The question: which of 11 crystals that contain lithium has a minimum direct gap of 6.025 eV, within 0.200 eV? The minimum direct gap is calculated with PBEsol in GPAW, for one candidate at a time. Before these calculations, each crystal structure had been relaxed with r2SCAN.

The mean atomic mass is already known for every candidate. It is listed below.

| candidate | structure | mean atomic mass (u) |
|---|---|---|
| LiMgP | half-Heusler | 20.74 |
| LiTi2AlO6 | Pmm2 | 22.57 |
| LiNbS3 | R3c | 39.21 |
| LiGaSe2 | I-42d | 58.65 |
| LiAlTe2 | I-42d | 72.28 |
| Li2ZnSiS4 | Pmn2_1 | 29.45 |
| LiCl | rock salt | 21.20 |
| Li2CdSnS4 | Pmn2_1 | 46.66 |
| LiInO2 | I4_1/amd | 38.44 |
| LiGeBO4 | I-4 | 22.05 |
| Ba2Li2CS | P-6m2 | 55.44 |

Earlier results for crystals that contain lithium show a pattern. Those with a higher mean atomic mass mostly have a smaller minimum direct gap. This guides our choice.

The first candidate is Li2ZnSiS4. Its minimum direct gap comes out at 2.796 eV.

A lower mean atomic mass should bring the value up. So we try LiCl, at 21.20 u. The result is 6.152 eV.

So this crystal is the one sought. We stop here.